Searching crystals that contain phosphorus for a target estimated Vickers hardness

The task is to find a crystal with an estimated Vickers hardness of 4.5 GPa, within 0.1 GPa, among 10 crystals that contain phosphorus. Calculations run one by one with PET-OMat-S in UPET. The following table gives the formation energy of each candidate. All values come from earlier calculations.

```
candidate       structure  formation energy (eV/atom)
In4SbAs2P            Amm2                       -0.17
GaInAsP              Pmm2                       -0.28
Al3Ga2In3As6P2         Pm                       -0.35
Ga7Sb3P4              R3m                       -0.22
Ga2In2SbP3           Amm2                       -0.21
Al3GaIn2P6           P3m1                       -0.43
In4SbAsP2              Pm                       -0.16
Ga6PN5               P31m                       -0.40
Al8SbAs2P5            R3m                       -0.50
AlIn4P2N3             R3m                       -0.07
```

Earlier results for crystals that contain phosphorus show a trend. Those with a higher formation energy mostly have a lower estimated Vickers hardness. This guides the choice of the next candidate. Candidate 1 is In4SbAsP2. The calculated estimated Vickers hardness is 3.8 GPa. The value is too low, so the search moves to a lower formation energy. Ga2In2SbP3 has -0.21 eV/atom, and its result is 4.5 GPa. This is the crystal the search was for. The search ends.